Task: among 14 crystals that contain cadmium, identify one whose elastic constant C11 is 66.7 GPa to within 6.0 GPa. The elastic constant C11 is obtained with SevenNet-0 calculations in SevenNet 0.13.0, one crystal at a time.

We begin with the mean nearest-neighbour distance of each candidate, known from earlier calculations.

```
candidate                  mean nearest-neighbour distance (Å)
HgCdSe2 (P3m1)                                           2.698
CdPtSe2 (P-3m1)                                          2.838
Cd6TeSeS4 (P3m1)                                         2.606
Cd8Te4Se3S (P3m1)                                        2.700
Zn2CdHgS4 (P3m1)                                         2.415
ZnCd3S4 (P-43m)                                          2.455
MgCdTe2 (P-4m2)                                          2.833
YCdPd (P-62m)                                            2.899
CdSnF4 (R-3m)                                            2.406
Cd2GeSnO6 (R3)                                           2.021
CdSiCS (P3m1)                                            2.090
Li2InCd (Heusler)                                        2.896
Mg2ZnCd2Te5 (R3m)                                        2.788
LiCdF3 (cubic perovskite)                                2.390
```

Earlier results for crystals that contain cadmium show that those with a larger mean nearest-neighbour distance mostly have a lower elastic constant C11. This guides the choice. Candidate 1 is Cd8Te4Se3S, with an elastic constant C11 of 47.7 GPa. Too low. We therefore take Cd6TeSeS4, whose mean nearest-neighbour distance is smaller (2.606 Å), and obtain 63.8 GPa. This is the crystal we were looking for, so the search ends here.